Searching crystals with the half-Heusler structure for a crystal with the wanted longitudinal speed of sound

The question is which of 11 crystals with the half-Heusler structure has a longitudinal speed of sound of 5.71 km/s, within 0.10 km/s. I calculate the longitudinal speed of sound with PBEsol in Quantum ESPRESSO, one candidate at a time.

The table below lists the volume per atom of each candidate from earlier calculations.

```
candidate  volume per atom (Å³)
NaLiS                     19.43
LiAlSn                    21.64
LiAlGe                    17.57
BaHF                      19.76
LiGaC                     10.00
LiAgTe                    22.92
LiAlSi                    17.07
HfIrSb                    20.60
ZrCoSb                    18.23
NbRhSi                    16.65
ZrCoP                     14.94
```

For crystals with the half-Heusler structure, earlier results show the longitudinal speed of sound mostly falling as the volume per atom rises. I use this to pick the next candidate.

1. My first calculation is for LiAlSi and gives 8.30 km/s.
2. Since the result lies above the target, I pick LiAgTe, whose volume per atom is larger at 22.92 Å³. It gives 3.39 km/s.
3. Going by a straight line through the last two results, the target lies near a volume per atom of 20.16 Å³. The closest remaining candidate is BaHF, at 19.76 Å³, which gives 4.18 km/s.
4. Since the result lies below the target, I pick LiAlGe, whose volume per atom is smaller at 17.57 Å³. It gives 6.18 km/s.
5. From the last two results, a straight line gives about 18.08 Å³ for the volume per atom. I take ZrCoSb (18.23 Å³), the nearest candidate left, and get 5.67 km/s.

This lies within the tolerance, so the search ends with this crystal after five runs.